### The share of Ge replaced by Sb at which Y2MgGe2 (P4/mbm) has the wanted maximum zone-centre vibration frequency

Which share of Ge replaced by Sb puts the maximum zone-centre vibration frequency of Y2MgGe2 (P4/mbm) at 188.8 cm⁻¹, within 3.0 cm⁻¹? Calculations with PET-MAD-S 1.6 in UPET 0.3.1 settle it. Runs are only available at 25, 50, 75 and 100 %.

I started at 25 % and got 255.3 cm⁻¹. The value from the first run, at the edge of the available settings, is too high. That leaves one direction only, and 50 % gives 228.2 cm⁻¹. The last two runs, joined by a straight line, put the target near 86 %. The closest available, 75 %, gives 216.9 cm⁻¹. Correct direction, too small a step. Next run at 100 %: 189.4 cm⁻¹. That is close enough, so the search stops after four runs.